### Solving for the number of layers at which PbO (P4/nmm) reaches a target ionisation energy

The question is at which number of layers the ionisation energy of PbO (P4/nmm) reaches 4.968 eV. A tolerance of 0.030 eV is allowed. Calculations with r2SCAN+rVV10 in the unnamed plane-wave code answer it. The available settings are 1, 2, 3 and 4 layers. No others can be used.

We start at 4 layers. The result is 4.352 eV. An extreme setting was tried first. The value there is too low. Only one direction is left open. Setting 2 layers is run next. It yields 4.540 eV. The value moved toward the target but fell short of it. We go further, to 1 layer. The result is 4.967 eV. This matches the target of 4.968 eV within the tolerance. The search ends after three runs.